### Matching of a target effective hole mass within a set of crystals of space group C2

An effective hole mass of 0.54 mₑ, within 0.07 mₑ, is sought among 13 crystals of space group C2. For this purpose, the candidates are calculated individually with the unnamed plane-wave code at the r2SCAN level. Earlier calculations provide the minimum direct gap of every candidate, as summarised in the table below.

```
candidate     minimum direct gap (eV)
Al2Cu2SeS3                        2.0
Cd3Cu2Sn3O8                       0.9
NaLiIn4Ag2S8                      1.6
Cd2Sn2AsP3                        0.6
ScPSe2S2                          1.3
Si3CO8                            6.7
Al2Cu2TeS3                        1.6
LuInSi2O7                         4.2
Li2ZnSiSe2S2                      2.8
LaYTa2O8                          4.8
NaCuH2S2                          2.9
Al2Au2SeS3                        2.6
Sc4AlInN6                         2.1
```

Earlier results for crystals of space group C2 show that those with a larger minimum direct gap mostly have a larger effective hole mass. This was used to guide the choice of candidates.

The search is started with Al2Au2SeS3, which gives 0.72 mₑ. With the result above the target, Sc4AlInN6 is selected next for its smaller minimum direct gap of 2.1 eV. This yields 0.56 mₑ. As this value lies within the tolerance of the target, the search among the crystals was concluded with this candidate.